One candidate at a time, PBE+D3 calculations in VASP 6.6.1 give the band gap of 12 crystals that contain magnesium, until one reaches 1.0 eV within 0.1 eV. The table below collects the volume per atom of all candidates, as obtained in earlier calculations.

```
candidate,volume per atom (Å³)
Li2Mg3Au (P-3m1),17.8
CaMgAsI (Pmm2),35.8
MgZn2CdO4 (Amm2),13.8
MgHgTeSe (Pmm2),30.7
Mg3P2 (Pn-3m),21.0
Mg3Cd3Se5S (P3m1),26.7
MgGeCS (Pmm2),16.9
MgGeSeC (Pmm2),18.3
MgZnO2 (Cmmm),12.6
Mg4CdO5 (Immm),10.3
Mg3ZnO4 (Cmmm),9.5
MgF2 (fluorite),10.2
```

Earlier results for crystals that contain magnesium show that those with a larger volume per atom mostly have a smaller band gap. The search uses this to choose the next candidate.

First calculated is MgF2. Its band gap comes out as 6.3 eV. The result is too high, so the next candidate has a larger volume per atom: CaMgAsI, with 35.8 Å³. It gives 1.1 eV. With this value inside the tolerance, the crystal is the one sought, and the workflow finishes after two runs.